The task was to set the biaxial strain in the (0001) plane so that AcN (wurtzite) had a maximum zone-centre phonon frequency without LO shift of 394.54 cm⁻¹, within 2.00 cm⁻¹. Calculations with PBEsol in VASP answered it. The available settings were -0.75, 0, +0.75 and +1.5 %. No others could be used.

First we tried 0 %. That gave 381.90 cm⁻¹. This was too low. With one run only, the direction was unknown. A run at +0.75 % gave 370.82 cm⁻¹.

A linear estimate put the target at about −0.86 %. The next run used −0.75 %, the nearest setting. Result: 393.75 cm⁻¹. This lay within the tolerance of the target, so we stopped.